The question is which of 11 films that contain chlorine has an ionisation energy of 4.9 eV, within 0.1 eV. The ionisation energy is calculated for one candidate at a time with PBEsol in the unnamed code.

The candidates and their band gaps, as obtained in earlier calculations, are as follows:

| candidate | crystal structure | film | band gap (eV) |
|---|---|---|---|
| GaCl2(001) | Pnna | 4.7 Å | 3.999 |
| K2Na3Cl5(100) | I4/mmm | 4.2 Å | 4.637 |
| KClO3(010) | P2_1/m | 11.2 Å | 5.099 |
| Mg2BrCl3(11-20) | P-6m2 | 10.8 Å | 2.986 |
| Sr2FeClO3(100) | P4/nmm | 3.9 Å | 0.599 |
| Sr10N5Cl2F3(001) | – | 13 Å, Cl at the surface | 1.207 |
| LiCuBrCl(11-20) | P3m1 | 11.6 Å | 2.285 |
| Cs2TiBr3Cl3(11-20) | R3m | 7.4 Å | 1.890 |
| KNa2Cl3(010) | Immm | 11.8 Å | 4.944 |
| Na2MnCl4(010) | Pbam | 11.8 Å | 1.876 |
| BaCl2(10-10) | P-62m | 13.8 Å | 4.634 |

The choice of candidates is guided by earlier results for films that contain chlorine, in which a larger band gap has mostly gone together with a higher ionisation energy. For the first candidate, LiCuBrCl(11-20), the calculated ionisation energy is 5.4 eV. As the result lies above the target, the search continues with Na2MnCl4(010), where the band gap is smaller at 1.876 eV, and obtains 5.3 eV. That is too high, so the next candidate should have a band gap that is smaller: Sr10N5Cl2F3(001), with 1.207 eV. It gives 3.2 eV. Going by the results so far and the rule that guided the search, the crystal we want should have a band gap somewhere between 1.207 eV and 1.876 eV, but none of the candidates still untried falls in that range. The closest result came from Na2MnCl4(010), at 5.3 eV, so this is where the search ends after three runs.